**Search over thickness of a film with (10-10) faces for a target surface energy in CuPt (R-3m)**

The aim is to find the thickness of a film with (10-10) faces for which CuPt (R-3m) has a surface energy of 2.109 J/m², with a tolerance of 0.003 J/m². Each run is a calculation with PET-MAD-S 1.6 in UPET 0.3.1. Results can be looked up for the settings 3.9, 4.7, 5.5 and 6.3 Å, but not for any intermediate setting.

The first run, at 5.5 Å, gives 2.102 J/m². That is too low, and one run alone does not show which way to go, so a second run is made at 3.9 Å. It gives 2.022 J/m². That moved away from the target, so we turn around and try 6.3 Å, which gives 2.109 J/m². That is close enough to the target of 2.109 J/m², and the search ends after three runs.